Among 12 crystals that contain silicon, one is to be found whose minimum direct gap equals 3.29 eV within a tolerance of 0.20 eV. The candidates are calculated one after another, with LDA in VASP 6.6.1. Earlier calculations give the volume per atom of the candidates, which is tabulated below.

```
candidate,structure,volume per atom (Å³)
Si5Sn,Imm2,21.750
SiO2,P4_12_12,14.098
HfSiGeO6,P2,17.689
Hf3Si3N8,P-6,13.138
Si3Ge,R-3m,20.331
LiSi2N3,Cmc2_1,9.532
Si3SnO8,R3m,19.241
ZrSiO4,I4_1/amd,10.714
TiSiC2,P3m1,11.279
HfSiO4,Cmmm,9.911
SiGe9,Imm2,22.293
YNbSiGeO8,I-4m2,11.187
```

For crystals that contain silicon, earlier results indicate that the minimum direct gap is mostly smaller where the volume per atom is larger. This trend is used in choosing the next candidate. ZrSiO4 is calculated first. The result is 5.05 eV. Since the result exceeds the target, the next candidate should have a larger volume per atom. SiO2 is chosen (14.098 Å³), and 5.51 eV is obtained. For SiO2, the value departs from the target instead of approaching it, which shows that the volume per atom is not the only factor. The search goes on. Since the result exceeds the target, the next candidate should have a larger volume per atom. Si3SnO8 is chosen (19.241 Å³), and 3.23 eV is obtained. This crystal meets the target within the tolerance, and no further candidates are examined after three runs.